## Using the biaxial strain in the (001) plane to reach a target volume per atom for Ta6NbC7 (Immm)

Here we want to know what biaxial strain in the (001) plane brings the volume per atom of Ta6NbC7 (Immm) to 10.977 Å³, within a tolerance of 0.020 Å³. Each step is a calculation with r2SCAN using the unnamed code. You cannot pick any value you like here. Runs are possible at -1, -0.5, 0, +0.5 and +1 %, and at no other settings.

As a first run, we take −0.5 %. This gives 11.047 Å³.
So far the value is too high. Since stretching a crystal usually gives it more volume, the next setting should lie on the side this points to, so we try −1 %. It gives 10.969 Å³.
We are now within the tolerance, which ends the search after two runs.
To hit 10.977 Å³ exactly, interpolation between the runs points to a setting of about −0.949 %.